**A crystal with the wanted transverse speed of sound, picked from crystals of space group Pm-3m that contain nitrogen**

Which of these 9 crystals of space group Pm-3m that contain nitrogen has a transverse speed of sound of 4.580 km/s, give or take 0.100 km/s? We work through them one by one with PET-OMAD-S runs in UPET.

Known mean atomic mass values for the candidates:

\begin{tabular}{lr}
\hline
candidate & mean atomic mass (u) \\
\hline
Sc3GaN4 & 32.6 \\
ZrW3N4 & 87.3 \\
Sc3InN4 & 38.2 \\
Sc3AlN4 & 27.2 \\
Ti3InN4 & 39.3 \\
Ti4C3N & 30.2 \\
Zr4CN3 & 52.4 \\
La3InN & 109.1 \\
ScAl3N4 & 22.7 \\
\hline
\end{tabular}

Earlier results for crystals of space group Pm-3m that contain nitrogen show that those with a higher mean atomic mass mostly have a lower transverse speed of sound, which helps pick the next candidate.

ZrW3N4 goes first and gives 2.864 km/s. Too low, so we chose Zr4CN3, with a lower mean atomic mass of 52.4 u. It gives 4.418 km/s. A straight line through the last two results puts the target at a mean atomic mass of about 48.8 u. Of those left, Ti3InN4 (39.3 u) is closest, and it gives 4.624 km/s. That matches 4.580 km/s within the tolerance, so this is our crystal.